Which of 10 crystals that contain gallium has a minimum direct gap of 1.11 eV, within 0.04 eV? This was determined by calculating the minimum direct gap of one candidate at a time in GPAW with HSE06@PBE. Structural relaxation was done separately with r2SCAN, and the relaxed structures were used as input.

The mean atomic mass is already known for every candidate and is listed below.

| candidate | mean atomic mass (u) |
|---|---|
| AlGa3P4 (P3m1) | 45.01 |
| LuAlGa2S6 (R3) | 53.38 |
| Al4GaB3As8 (Cm) | 50.59 |
| GaIn5P6 (P3m1) | 69.14 |
| Ga2InN3 (R3) | 49.38 |
| GaInAg2Se4 (I-4) | 89.52 |
| AlGa4Sb5 (Imm2) | 91.47 |
| Ga2InP3 (P6_3mc) | 57.86 |
| AlGa2SbAs2 (Imm2) | 73.01 |
| GaIn2P3 (Imm2) | 65.38 |

Since earlier results for crystals that contain gallium show that a smaller minimum direct gap is mostly found together with a higher mean atomic mass, the candidates were chosen accordingly.

1. The first candidate is GaIn2P3, for which a minimum direct gap of 1.54 eV is obtained.
2. The value is too high. A candidate with a higher mean atomic mass, AlGa2SbAs2 at 73.01 u, was calculated next and yields 1.10 eV.

This crystal is thus the one that was sought, found after two runs.